## Searching among crystals of space group P-4m2 for a given Debye temperature

Among 10 crystals of space group P-4m2, we seek one whose Debye temperature is 557.6 K, to within 10.0 K. Each candidate is calculated in turn with LDA, using CP2K.

For all candidates, the mean atomic mass is known in advance. The values are as follows.

```
candidate   mean atomic mass (u)
ZrTiCo2P2                     53
Ga2AsP                        61
ZrTiCo2Bi2                   112
ZrTiCo2As2                    68
ZrTiCo2Sb2                    83
Si5Sn3                        62
B2AsN                         28
AlIn3P4                       62
B2SbAs                        55
ScAlN2                        25
```

Since earlier results for crystals of space group P-4m2 show that a higher mean atomic mass mostly accompanies a lower Debye temperature, we let the mean atomic mass guide the choice.

1. The first candidate is B2AsN. Its Debye temperature comes out as 963.3 K.
2. Since the value is too high, the next candidate should have a higher mean atomic mass. We choose ZrTiCo2Sb2 (83 u), which gives 413.0 K.
3. The last two results suggest, on a straight line, a mean atomic mass of about 69 u. We therefore calculate ZrTiCo2As2, whose mean atomic mass of 68 u is the closest remaining, and obtain 482.0 K.
4. From a linear estimate based on the last two results, the target should lie at a mean atomic mass of about 52 u. The nearest candidate left is ZrTiCo2P2 (53 u), which gives 558.1 K.

The result matches the target of 557.6 K within the tolerance, so this is the crystal we were looking for.